The target was a minimum direct gap of 2.21 eV, within 0.10 eV, among 9 crystals of three elements. Each candidate was calculated separately with PBE in ABINIT. The formation energy of each candidate was known from earlier calculations and is listed in the table below.

```
candidate         formation energy (eV/atom)
CsNbO3 (R3m)                         -2.3197
LiTaO3 (R-3)                         -2.6662
VInO4 (Cmmm)                         -1.8158
ZnBeS2 (I-42d)                       -0.9357
Na3Li3Sb2 (P3m1)                     -0.4790
ScNbO4 (Cmmm)                        -3.0168
ScBiO3 (R3c)                         -2.3230
NaAgCl2 (P3m1)                       -1.1374
Ca3SbAs (Pmm2)                       -0.9244
```

Earlier results for crystals of three elements had shown that those with a higher formation energy mostly had a smaller minimum direct gap. This guided the choice of candidates. The search started with Na3Li3Sb2, for which the result was 0.90 eV. A result that low called for a lower formation energy. The next candidate, NaAgCl2, with a formation energy of -1.1374 eV/atom, gave 2.13 eV. This crystal met the tolerance, and the search stopped after two runs.